### Which biaxial strain in the (0001) plane gives CrCuAsI (R3m) the wanted Fermi velocity

I looked for the biaxial strain in the (0001) plane at which the Fermi velocity of CrCuAsI (R3m) comes to 2.11 ×10⁵ m/s, within 0.01 ×10⁵ m/s, using PBE in CP2K. Settings other than 0, +1, +2 and +3 % cannot be run.

Run one, at +3 %: 2.28 ×10⁵ m/s. With the first run at the limit of the range giving a value that was too high, every remaining setting lies on one side of it. Next in line was +2 %, which gave 2.24 ×10⁵ m/s.

The last step went the right way but not far enough, so the next run is at +1 %, further on. It gives 2.19 ×10⁵ m/s. Drawing a straight line through the last two results puts the target near -0.6 %. I ran the nearest setting, 0 %, and got 2.11 ×10⁵ m/s. The result is within the tolerance. The search is finished after four runs.

The table lists every run from the steps above, in order.

| strain (%) | mean Fermi velocity (×10⁵ m/s) |
|---|---|
| 3 | 2.28 |
| 2 | 2.24 |
| 1 | 2.19 |
| 0 | 2.11 |